Among 14 crystals that contain boron, we look for one with a mean nearest-neighbour distance within 0.020 Å of 1.534 Å. Calculations with PET-MAD-S 1.6 in UPET are run for one candidate at a time. Each candidate's mean atomic mass is already available, as the table shows.

| candidate | structure | mean atomic mass (u) |
|---|---|---|
| GaBP2 | P-4m2 | 35.62 |
| AlB2AsP2 | P3m1 | 30.91 |
| In4BAs2N3 | R3m | 66.20 |
| GaBP2 | Ima2 | 35.62 |
| B4SbP3 | P-43m | 32.24 |
| BN | wurtzite | 12.41 |
| B6P5N | P31m | 19.48 |
| In2BN3 | Cmc2_1 | 47.08 |
| LaB2C2 | P4/mbm | 36.91 |
| Al5In2BN8 | P3m1 | 30.46 |
| BC2N | Pmm2 | 12.21 |
| Ga2InB3As2P4 | P1 | 46.70 |
| Mg3BN3 | P4/mmm | 17.96 |
| MoB2 | P6/mmm | 39.19 |

For crystals that contain boron, earlier results show that mean atomic mass and mean nearest-neighbour distance mostly rise together: a higher mean atomic mass usually means a larger mean nearest-neighbour distance. The choice follows from this. Our first choice is In2BN3, and its mean nearest-neighbour distance is 1.781 Å. Since the value is too high, we choose Al5In2BN8, whose mean atomic mass is lower, at 30.46 u. Its result is 1.852 Å. Contrary to expectation, the result for Al5In2BN8 lies further from the target. The mean atomic mass is only a rough guide, and we continue. Since the value is too high, we choose BC2N, whose mean atomic mass is lower, at 12.21 u. Its result is 1.544 Å. No further crystals need to be checked, since this one is within the tolerance of the target.